Among 16 crystals that contain vanadium, we look for one with an effective electron mass of 0.86 mₑ, within 0.07 mₑ, calculating the effective electron mass with r2SCAN in GPAW for one candidate at a time.

The following table collects the minimum direct gap for each candidate, as obtained in earlier calculations.

| candidate | minimum direct gap (eV) |
|---|---|
| Nb2VSbO10 (Pm) | 1.454 |
| V2Cd2O7 (C2/m) | 3.036 |
| Sr2VInO6 (Fm-3m) | 2.042 |
| TaVO5 (Pmm2) | 1.548 |
| Cs2CaV4O12 (P4/mmm) | 2.827 |
| YVNi2Sn2 (R3m) | 0.842 |
| Na3VSe4 (I-43m) | 0.876 |
| Ba2VInO6 (Fm-3m) | 2.045 |
| VCoSi (half-Heusler) | 1.409 |
| K2LiVS4 (Fddd) | 1.815 |
| VIn2PO8 (Amm2) | 3.740 |
| LuVS4 (I4_1/amd) | 0.909 |
| Ta3VO10 (Amm2) | 2.360 |
| YVSe4 (I4_1/amd) | 0.649 |
| VCu3SeS3 (R3m) | 1.464 |
| V2O5 (Pbam) | 1.597 |

In earlier results for crystals that contain vanadium, candidates with a larger minimum direct gap mostly also had a larger effective electron mass, so we let the minimum direct gap steer the search. First in line is Ba2VInO6. Its effective electron mass is 2.28 mₑ. The value lies above the target, so we move to YVSe4, whose smaller minimum direct gap of 0.649 eV should help. It gives 0.56 mₑ. A linear estimate from the two latest results points to a minimum direct gap around 0.892 eV, and Na3VSe4 (0.876 eV) is the nearest candidate still left. It gives 0.85 mₑ. This is within the tolerance of the target value, so this crystal is the one we were looking for, found after three runs.